The strain along [11-20] under uniaxial stress at which the Fermi velocity of Ru (hcp) equals 6.451 ×10⁵ m/s within 0.005 ×10⁵ m/s is sought. Calculations are carried out with WC in SIESTA 5.4.2. The available settings are limited to -1.5, -0.75, 0, +0.75 and +1.5 %, and no runs are possible at other values.

The first run is made at 0 % and gives 6.477 ×10⁵ m/s.
The result is too high, and one run does not show which way the setting should be changed. A second run is therefore made at −0.75 %, giving 6.502 ×10⁵ m/s.
The last two runs are joined by a straight line, which meets the target at roughly +0.78 %. A run at +0.75 %, the nearest available setting, yields 6.451 ×10⁵ m/s.
The target is thereby met within the tolerance, so no further runs are made.